## Search over share of Al replaced by In for a target density of AlSiCN (P3m1)

For AlSiCN (P3m1), the share of Al replaced by In is varied until the density comes to 3.2 g/cm³ within 0.1 g/cm³. Method: PBEsol, program: VASP. Only the settings 0, 33.3, 66.7 and 100 % are available for calculation.

The first run is made at 100 %. Result: 5.6 g/cm³. Since the first run, at the outermost setting, came out too high, the search is confined to the settings on one side of it. The next run, at 66.7 %, gave 4.9 g/cm³. The last step went the right way but not far enough, so 0 % is tried next. It gives 3.2 g/cm³. This meets the target: 0 %, with 3.2 g/cm³, after three runs.